Which of 13 crystals of two elements has a density of 4.8 g/cm³, within 0.1 g/cm³? The candidates are calculated one by one with revPBE+D3(BJ) in CP2K 2026.2.

Prior to the search, the mean atomic mass of each candidate is known. These values are given below.

| candidate | structure | mean atomic mass (u) |
|---|---|---|
| CdCl2 | R-3m | 61.10 |
| CdS | wurtzite | 72.23 |
| CaF2 | fluorite | 26.02 |
| ZnSe | P4/nmm | 72.18 |
| InN | wurtzite | 64.41 |
| CdSe | zinc blende | 95.69 |
| SiO2 | Ima2 | 20.03 |
| Ga2S3 | R-3c | 47.13 |
| SnO | P4/nmm | 67.35 |
| RbBr | rock salt | 82.69 |
| AgSe3 | Im-3m | 86.20 |
| SnS2 | CdI2 type | 60.94 |
| As2Te3 | C2/m | 106.53 |

Among crystals of two elements, a higher mean atomic mass has mostly gone with a higher density in earlier results, and the search makes use of this. The search begins with SiO2, which gives 1.9 g/cm³. With the value too low, InN is chosen next for its higher mean atomic mass of 64.41 u. Its result is 6.7 g/cm³. A straight line through the last two results puts the target at a mean atomic mass of about 46.84 u. Of those left, Ga2S3 comes nearest (47.13 u), and it gives 4.4 g/cm³. The result lies below the target. Moving to a higher mean atomic mass, the next candidate is SnS2, at 60.94 u, and it gives 4.7 g/cm³. This identifies the crystal sought, after four runs.